**Finding the biaxial strain in the (0001) plane that gives AlGaO3 (R32) a set minimum direct gap**

The task: find the biaxial strain in the (0001) plane that gives AlGaO3 (R32) a minimum direct gap of 3.68 eV, within 0.04 eV. We calculate with PBEsol in SIESTA. We restrict the search to the settings we can compute, which are -2, -1, 0, +1 and +2 %.

At 0 % the calculation gives 4.11 eV.
The value is too high. One run does not show which way to go, so we try +1 %. It gives 3.93 eV.
A straight line through the last two runs reaches the target at about +2.4 %. The nearest available setting is +2 %. It gives 3.65 eV.
That is close enough to 3.68 eV, and we stop here after three runs.